Which of 15 crystals of two elements has a bulk modulus of 259.5 GPa, within 8.0 GPa? We calculate the bulk modulus with MACE-MPA-0+D3(BJ) in MACE 0.3.16, one candidate at a time. The starting point is the volume per atom of each candidate, which earlier calculations supply as follows.

```
candidate          volume per atom (Å³)
RuAs2 (Pnnm)                     16.594
CdSe (wurtzite)                  28.963
GeC (zinc blende)                12.120
ScN (P6_3/mmc)                   13.073
SeI2 (rutile)                    40.627
Lu2O3 (R-3c)                     13.339
OsAs2 (Pnnm)                     16.759
CdI2 (P4_2/nmc)                  39.555
HfO2 (fluorite)                  10.718
InP (wurtzite)                   25.886
ZrO2 (P4_2/nmc)                  11.530
WSe2 (R3m)                       20.381
CdO (zinc blende)                16.677
SnO2 (rutile)                    12.329
GeS2 (P4_2/nmc)                  21.981
```

The choice of the next candidate follows a trend seen in earlier results for crystals of two elements: a larger volume per atom mostly comes with a lower bulk modulus. The first candidate is ZrO2, and its bulk modulus comes out as 190.3 GPa. Since the result falls short of the target, the next candidate has a smaller volume per atom. We take HfO2 (10.718 Å³) and find 259.3 GPa. Here the result agrees with the target of 259.5 GPa, which identifies this crystal as the one sought.